The aim is to find the pressure that brings the minimum direct gap of SnPbB12 (P4/mmm) to 0.83 eV, within 0.01 eV. We answer this with PBE in VASP. The available settings are limited to 0, 3, 6 and 12 GPa.

At 6 GPa, the first calculation yields 0.88 eV.

The result lies above the target, so we probe 0 GPa to see which way the value moves. This run gives 0.83 eV.

This lies within the tolerance of the target, and the search ends here.